Let's find which pressure brings the density of Na2S (antifluorite) to 1.952 g/cm³, within 0.010 g/cm³. The calculations use PBEsol in ABINIT. Runs exist for 0, 1.5, 3 and 6 GPa. Those are the only settings we can pick from.

So first we try 0 GPa. That gives 1.873 g/cm³. The current value is too low. It is known that pressure raises the density. Following that, the next setting is 1.5 GPa, with a result of 1.958 g/cm³. That is within the tolerance, so the search ends here, after two runs.